Objective: a volume per atom of 14.001 Å³ ± 0.050 Å³ for BaSr2MgGe2O8 (P-3m1), reached by adjusting the biaxial strain in the (0001) plane. Method: PBE, run in the unnamed code. The search is confined to -4.5, -3, -1.5 and 0 %, since runs are possible at these settings only.

The initial calculation is made at 0 % and returns 14.371 Å³. The result so far is too high, and stretching a crystal usually gives it more volume. On that basis the search continues with -1.5 %, which returns 14.018 Å³. That meets the target of 14.001 Å³ within the set tolerance, so no further runs are needed.